# The Fermi velocity of crystals that contain molybdenum: a screening for a specified value

This search aims to identify, among 11 crystals that contain molybdenum, one whose Fermi velocity equals 8.490 ×10⁵ m/s within 0.200 ×10⁵ m/s. The Fermi velocity of each candidate is computed individually with PW91 in VASP.

For each candidate, the volume per atom has already been calculated. The values are as follows.

```
candidate,volume per atom (Å³)
RuMo (WC type),14.84
ZrMoN2 (R-3m),11.13
NbMo (Cmmm),16.95
HfMoPC (P3m1),13.86
WMo3 (P4/mmm),15.90
NbMo (CsCl type),16.97
HfMoCO (P3m1),11.54
RuMo (P4/mmm),14.82
WMoGe (R3m),16.22
IrMo (WC type),15.10
WMoSi (R3m),15.24
```

Earlier results for crystals that contain molybdenum show that those with a larger volume per atom mostly have a higher Fermi velocity. This guides the choice of candidates.

The first crystal taken up is WMoGe, and its Fermi velocity is found to be 3.561 ×10⁵ m/s.

Since the value falls short of the target, the next candidate should have a larger volume per atom. The calculation for NbMo (CsCl type), whose volume per atom is 16.97 Å³, gives 8.386 ×10⁵ m/s.

This lies within the tolerance, and the crystal is accordingly the one being looked for.